Search among 9 crystals of space group Imm2 for a band gap of 2.198 eV, within 0.090 eV. Each band gap is calculated separately, with mBJ in VASP. The crystal structures were relaxed beforehand with a different method, PBE.

The mean atomic mass is known for all of them. It is listed below.

| candidate | mean atomic mass (u) |
|---|---|
| Al3As2P | 43.63 |
| In3Sb2As | 110.48 |
| Y2Sc3In2N7 | 45.74 |
| Sn3TeSeS | 99.13 |
| CdHg4Se4S | 126.27 |
| Cd7Te2Se2S3 | 92.59 |
| Zn6CdO7 | 44.05 |
| Zn4CdSe4S | 72.19 |
| MgCd4Te5 | 111.19 |

Earlier data on crystals of space group Imm2 help here. Those with a higher mean atomic mass tend to have a smaller band gap. So the mean atomic mass points to the next candidate.

For Y2Sc3In2N7, the first candidate, the calculation gives 1.864 eV. Too low. Next comes a crystal with a lower mean atomic mass, Al3As2P (43.63 u). Result: 2.224 eV. This is the crystal that was sought.